Searching among crystals that contain boron for a crystal with a target elastic constant C33

This experiment searches 14 crystals that contain boron for an elastic constant C33 of 612 GPa, allowing 20 GPa either way. Each candidate is calculated separately with MACE-MPA-0, using MACE 0.3.16. For each candidate, the table lists the volume per atom obtained in earlier calculations.

```
candidate	volume per atom (Å³)
GaB6P7 (R3m)	12.554
GaB2P3 (P3m1)	14.224
YZrCo6B4 (P6/mmm)	10.532
LaCo2BO6 (R32)	10.887
Zn2Fe6BN (P4/mmm)	11.056
InB4Sb4P (I-4)	19.300
TiVB2 (P4/mmm)	10.657
Ga2InBSb4 (P3m1)	28.331
LaSc2BO6 (R32)	12.300
PtRh5B6 (R32)	10.313
B5As2P3 (R3m)	12.561
ScB4N5 (R3m)	7.415
LaB5P (P4mm)	11.895
B5Sb2AsP2 (R3m)	14.822
```

A guide for the search comes from earlier results for crystals that contain boron. Within this group, a larger volume per atom mostly goes with a lower elastic constant C33.

Starting with Zn2Fe6BN, the calculated elastic constant C33 is 321 GPa.

The value is too low, so the search turns to a smaller volume per atom: ScB4N5, at 7.415 Å³, gives 623 GPa.

This meets the target: ScB4N5 gives 623 GPa. In all, two runs were needed.